Biaxial strain in the (100) plane as a route to a target density in La2InNi2 (P4/mbm)

The question here is the biaxial strain in the (100) plane at which La2InNi2 (P4/mbm) attains a density of 7.783 g/cm³, within 0.010 g/cm³, and it is answered by calculations with PBEsol in VASP 6.6.1. Runs could be performed at 0, +1.2, +2.4 and +3.6 % and at no other settings.

The search begins at 0 %, which gives 7.862 g/cm³. The value so far was too high. Since stretching a crystal usually lowers its density, the next run moved to +2.4 %, which gave 7.705 g/cm³.

Drawing a straight line through the last two results puts the target near +1.2 %, so the next run is at +1.2 %, the closest setting available. It gives 7.782 g/cm³. The result falls within the tolerance, which concluded the search.

Below, each of the runs described in this section is listed in the order in which it was made.

| strain (%) | density (g/cm³) |
|---|---|
| 0 | 7.862 |
| 2.4 | 7.705 |
| 1.2 | 7.782 |